A search through crystals that contain tantalum for a given density

Which of 9 crystals that contain tantalum has a density of 6.94 g/cm³, within 0.20 g/cm³? We calculate the density for one candidate at a time. Each run uses PBE in VASP. For all candidates, the mean atomic mass is known in advance. It is listed below.

```
candidate     structure  mean atomic mass (u)
HfTaNbC3          P-3m1                    81
TiTaCo6          P4/mmm                    73
TaNb2N3            Cmcm                    68
Zr2Ta3N5           R-3m                    80
TaSn2BiO6           R-3                    72
TaNbP2               Cm                    84
TiTaNb2N4           R3m                    59
Ta3Co5Rh2Ru2       Pmm2                   104
LaTi2TaO8         I-4m2                    45
```

Among crystals that contain tantalum, a higher mean atomic mass mostly goes with a higher density. This is known from earlier results. It guides the choice of candidates.

We start with HfTaNbC3. The result is 11.62 g/cm³. The last result is too high. We therefore try LaTi2TaO8, whose mean atomic mass of 45 u is lower. This gives 5.61 g/cm³. Draw a straight line through the last two points. It meets the target at a mean atomic mass of about 53 u. We take TiTaNb2N4, with 59 u, which gives 9.29 g/cm³. Look at the range of mean atomic mass that the search points to. It runs from 45 u to 59 u. This range follows from the results so far and from the rule that guided the search. None of the remaining candidates lies in it. Of all crystals tried in the three runs, LaTi2TaO8 came nearest, at 5.61 g/cm³. So the search ends without finding the wanted crystal.